### How the share of Te replaced by Se can be chosen to give Cd4HgTe5 (Imm2) a required Young's modulus

Our question concerns Cd4HgTe5 (Imm2): for which share of Te replaced by Se is its Young's modulus equal to 66 GPa, within a tolerance of 1 GPa? We answer it by calculation, using LAMMPS with Stillinger-Weber. In the present case, a calculation can be run at 40, 60, 80 and 100 % only.

At 100 %, the calculated value is 72 GPa.

Since the first run sat at the edge of the available settings and its value was too high, the remaining settings all lie on one side. Of these, 80 % is tried next and gives 66 GPa.

With this result the target is met within the tolerance. In total the search required two runs.